**Crystals that contain scandium: selection of a candidate by band gap**

This search examines 11 crystals that contain scandium for a band gap of 0.52 eV, with a tolerance of 0.10 eV. Each candidate is calculated individually with WC, using Quantum ESPRESSO. For each candidate, the mean nearest-neighbour distance is available from earlier calculations. The values are as follows.

\begin{tabular}{lrr}
\hline
candidate & structure & mean nearest-neighbour distance (Å) \\
\hline
ScPtSb & half-Heusler & 2.7364 \\
Sc2ZnPd & Heusler & 2.8470 \\
Sc2GaInN4 & Cmmm & 2.1894 \\
Sc3InO & Pm-3m & 2.3798 \\
LaScO3 & P3m1 & 2.1774 \\
LuScF6 & P-3m1 & 2.1195 \\
ScPdSb & half-Heusler & 2.7280 \\
ScPt3 & Cu3Au type & 2.7996 \\
ScAl3 & Cu3Au type & 2.8787 \\
ScSn3As4 & Pm-3m & 2.8344 \\
ScAl2B3N6 & P31m & 1.6555 \\
\hline
\end{tabular}

In earlier results for crystals that contain scandium, the crystals with a larger mean nearest-neighbour distance mostly have a smaller band gap. The search makes use of this.

The search begins with Sc3InO, which gives 0.00 eV.

Since the result is too low, the search moves to a smaller mean nearest-neighbour distance. The candidate LaScO3, whose mean nearest-neighbour distance is 2.1774 Å, gives 3.55 eV.

Since the result is too high, the search moves to a larger mean nearest-neighbour distance. The candidate Sc2GaInN4, whose mean nearest-neighbour distance is 2.1894 Å, gives 0.53 eV.

This crystal therefore meets the target of 0.52 eV, and the search concludes after three runs.